Target: a minimum direct gap of 3.605 eV for MgBr2 (CdI2 type), within 0.010 eV. Setting: biaxial strain in the (0001) plane. Method: LDA in CP2K 2026.2. Calculations are available only at -1, -0.5, 0, +0.5 and +1 %.

At -0.5 %, the result is 3.694 eV.

Too high so far. With one run, the way is unclear. We test 0 %, which gives 3.630 eV.

The value moved the right way but not far enough. Going on to +0.5 % gives 3.565 eV.

Between the neighbouring settings 0 % and +0.5 %, the result passes through the target of 3.605 eV. Neither setting is within the tolerance. The nearest result is 3.630 eV at 0 %. By linear interpolation, the target would be reached at about +0.19 %.